The goal is a shear modulus of 80.4 GPa, within 6.0 GPa. There are 8 crystals of space group P-6m2 that contain nitrogen to choose from, and each is calculated with r2SCAN in the unnamed code only when needed.

For each candidate, the volume per atom was obtained in earlier calculations. The values are collected here.

| candidate | volume per atom (Å³) |
|---|---|
| TaMo3N4 | 10.19 |
| YAlN2 | 13.98 |
| Zr2HfNbN4 | 11.56 |
| HfNb3N4 | 10.87 |
| TiNb2N3 | 10.48 |
| NbMo3N4 | 10.20 |
| Sc2GaN3 | 12.61 |
| VMo3N4 | 9.69 |

Among crystals of space group P-6m2 that contain nitrogen, earlier results show that a larger volume per atom mostly goes with a lower shear modulus. We use this to choose the next candidate.

We start with HfNb3N4. Its shear modulus comes out as 196.6 GPa.

With the value above the target, Sc2GaN3 is chosen for its larger volume per atom of 12.61 Å³. It yields 76.2 GPa.

Since the result lies within the tolerance, the search is over and this crystal is the one sought.